**Screening of crystals that contain sulfur for a prescribed maximum zone-centre phonon frequency without LO shift**

The maximum zone-centre phonon frequency without LO shift is calculated with PET-OMat-S+D3(BJ) in UPET for one candidate at a time, until one of 15 crystals that contain sulfur gives 316 cm⁻¹ within 7 cm⁻¹.

The mean nearest-neighbour distance of each candidate is known from earlier calculations and is listed below.

| candidate | structure | mean nearest-neighbour distance (Å) |
|---|---|---|
| NaNdS2 | R-3m | 2.8468 |
| ScInB2S6 | R-3 | 1.9644 |
| AlInS3 | Cm | 2.4010 |
| Ga2Sb2Te3S3 | Cm | 2.4790 |
| Ag2BiSbS4 | C2/m | 2.7415 |
| In8TeSe6S | R3m | 2.6481 |
| ZrAg2WS4 | P3m1 | 2.4676 |
| GaTlS2 | P-6m2 | 2.4851 |
| In3BiS6 | P2_1/m | 2.5643 |
| CaZn2SeS2 | P3m1 | 2.3989 |
| ZrHf2Se5S | P3m1 | 2.6455 |
| Mo3TeSeS4 | Cm | 2.4432 |
| Ga4TeSe2S | P2/m | 2.4548 |
| Zn4TeSe2S | Pm | 2.4171 |
| Zn4Te3S | Cm | 2.4890 |

Earlier results for crystals that contain sulfur show that those with a larger mean nearest-neighbour distance mostly have a lower maximum zone-centre phonon frequency without LO shift. This is used to guide the choice of candidates.

First, Mo3TeSeS4 is calculated. Its maximum zone-centre phonon frequency without LO shift is 438 cm⁻¹. Since the value is too high, ZrHf2Se5S is calculated next for its larger mean nearest-neighbour distance of 2.6455 Å. The result is 320 cm⁻¹. The search among the crystals ends here, since this one fulfils the condition.